Using PET-OMat-S as run in UPET 0.3.1, calculations are performed for SiC (Imm2) at several values of the biaxial strain in the (001) plane until its density lies within 0.010 g/cm³ of 3.080 g/cm³. For this question, the available settings are -4.5, -3, -1.5 and 0 %. Runs at any setting in between cannot be made.

The first calculation, at -3 %, gives 3.150 g/cm³.

So far the value is too high. Since stretching a crystal usually lowers its density, the next setting should lie on the side that corrects this, and -1.5 % was chosen. It gave 3.082 g/cm³. The value now agrees with the target of 3.080 g/cm³ within the tolerance, and the search is complete after two runs.